The search covers 15 crystals of three elements, looking for a Young's modulus of 191.83 GPa within 7.00 GPa. I calculated the Young's modulus for one candidate at a time, with optB88-vdW in SIESTA 5.4.2.

From earlier calculations, the volume per atom of each candidate is already known:

```json
[
  {"candidate": "SrPbF4", "structure": "R-3m", "volume per atom (Å³)": 16.76},
  {"candidate": "HfSO", "structure": "P2_13", "volume per atom (Å³)": 15.40},
  {"candidate": "GaInSb2", "structure": "P-4m2", "volume per atom (Å³)": 33.50},
  {"candidate": "RbZnCl3", "structure": "P6_3/mmc", "volume per atom (Å³)": 25.54},
  {"candidate": "TaPtSe4", "structure": "P-3m1", "volume per atom (Å³)": 23.12},
  {"candidate": "GaInS2", "structure": "P-6m2", "volume per atom (Å³)": 24.63},
  {"candidate": "AlBP2", "structure": "R3m", "volume per atom (Å³)": 16.65},
  {"candidate": "ZnCd3O4", "structure": "Pm-3m", "volume per atom (Å³)": 12.58},
  {"candidate": "CdPbP2", "structure": "I-42d", "volume per atom (Å³)": 28.36},
  {"candidate": "KHgCl3", "structure": "cubic perovskite", "volume per atom (Å³)": 30.21},
  {"candidate": "BaAgAs", "structure": "P-6m2", "volume per atom (Å³)": 28.15},
  {"candidate": "TiMnCo2", "structure": "Heusler", "volume per atom (Å³)": 12.37},
  {"candidate": "HfSeS", "structure": "P3m1", "volume per atom (Å³)": 23.97},
  {"candidate": "Sr2NF", "structure": "R-3m", "volume per atom (Å³)": 18.90},
  {"candidate": "GaBN2", "structure": "R3m", "volume per atom (Å³)": 8.90}
]
```

For crystals of three elements, earlier results suggest a trend: the volume per atom and the Young's modulus tend to move in opposite directions, so those with a larger volume per atom mostly have a lower Young's modulus. This guides which one to pick.

Starting with GaInSb2, the calculated Young's modulus is 53.89 GPa.

The value is too low. Going to a smaller volume per atom leads to Sr2NF at 18.90 Å³, which gives 100.15 GPa.

The result is below the target. I therefore moved to a crystal with a smaller volume per atom, namely GaBN2 (8.90 Å³), which gives 315.83 GPa.

The last two results, joined by a straight line, reach the target at a volume per atom near 14.65 Å³. HfSO is the nearest remaining candidate, at 15.40 Å³, and comes out at 158.16 GPa.

Drawing a straight line through the last two points, the target should lie near a volume per atom of 14.01 Å³. The closest remaining candidate is ZnCd3O4 at 12.58 Å³, which gives 159.95 GPa.

Since the value falls short, the next candidate is TiMnCo2, whose volume per atom of 12.37 Å³ is smaller. The result is 195.63 GPa.

That is close enough to 191.83 GPa, so the search stops with this crystal.